Out of 12 crystals that contain magnesium, we want the one with a formation energy of -0.27 eV/atom, within 0.06 eV/atom. Candidates are calculated in turn with vdW-DF-cx, using SIESTA.

We already have the volume per atom for all candidates from earlier calculations. Here they are.

| candidate | volume per atom (Å³) |
|---|---|
| Mg7Sn (P-6m2) | 23.0 |
| Mg2Zn3Te4Se (R3m) | 29.1 |
| MgZnSe2 (R-3m) | 20.0 |
| MgSnS2 (P4mm) | 23.9 |
| MgGeAs2 (Pna2_1) | 25.7 |
| Mg6Se5S (P3m1) | 26.5 |
| MgSe (wurtzite) | 27.0 |
| Mg4ZnCdAs4 (Pm) | 21.2 |
| MgZn2Ge3O6 (P3m1) | 14.3 |
| MgGeO2 (P4mm) | 15.0 |
| MgHg4Te5 (Imm2) | 34.1 |
| Mg2Zn3CdO6 (Cm) | 12.8 |

The choice follows a trend seen for crystals that contain magnesium. Earlier results show that a larger volume per atom mostly comes with a higher formation energy. First up is MgSe, which gives -1.30 eV/atom. Since that is too low, we choose MgHg4Te5, with a larger volume per atom of 34.1 Å³, and obtain -0.25 eV/atom. So this crystal is the one we were looking for.